Finding the biaxial strain in the (10-10) plane at which Li3N (P6/mmm) reaches a target minimum direct gap

We sought the biaxial strain in the (10-10) plane at which the minimum direct gap of Li3N (P6/mmm) reaches 1.104 eV, within 0.020 eV, using PBEsol calculations in VASP 6.6.1. Within this study, runs can be made at -3, -1.5, 0, +1.5 and +3 % and at no other setting.

The first run, at +1.5 %, gives 1.169 eV. The value exceeds the target, and with a single run the direction is unknown. At -1.5 %, a second calculation gives 1.384 eV.

A straight line through the last two runs reaches the target at about +2.4 %. The nearest available setting, +3 %, gives 1.053 eV. No setting reached the target of 1.104 eV. The neighbouring settings +1.5 % and +3 % bracket it, but neither result lies within the tolerance. The closest is +3 %, with 1.053 eV, and linear interpolation between the two results places the target at about +2.3 %.

Below, each run discussed in this section is listed in the sequence in which it was made.

| strain (%) | minimum direct gap (eV) |
|---|---|
| 1.5 | 1.169 |
| -1.5 | 1.384 |
| 3 | 1.053 |